Searching among crystals with the Heusler structure that contain gold for a wanted maximum zone-centre phonon frequency without LO shift

In this part I wanted to find out which of 8 crystals with the Heusler structure that contain gold has a maximum zone-centre phonon frequency without LO shift of 136.27 cm⁻¹, within 3.00 cm⁻¹. I calculated the maximum zone-centre phonon frequency without LO shift for one candidate at a time with PET-MAD-S 1.6 in UPET 0.3.1. I started from the known mean atomic mass of the candidates, listed below.

| candidate | mean atomic mass (u) |
|---|---|
| ScGa2Au | 95 |
| CuAu2Bi | 167 |
| InCuAu2 | 143 |
| Ca2AuP | 77 |
| Ag2AuSn | 133 |
| Ba2AuP | 126 |
| Sr2AuP | 101 |
| GaCuAu2 | 132 |

I chose the next candidate based on earlier results for crystals with the Heusler structure that contain gold, where a higher mean atomic mass usually comes with a lower maximum zone-centre phonon frequency without LO shift. The first candidate I calculated was CuAu2Bi, and its maximum zone-centre phonon frequency without LO shift came out as 74.45 cm⁻¹. The value was too low. I therefore picked Ba2AuP, with a lower mean atomic mass of 126 u, and got 142.35 cm⁻¹. I drew a straight line through my last two results, which reaches the target at a mean atomic mass of roughly 130 u. I therefore chose GaCuAu2, whose mean atomic mass is 132 u, and got 138.91 cm⁻¹. So this is the crystal I was searching for, and I stopped at this point.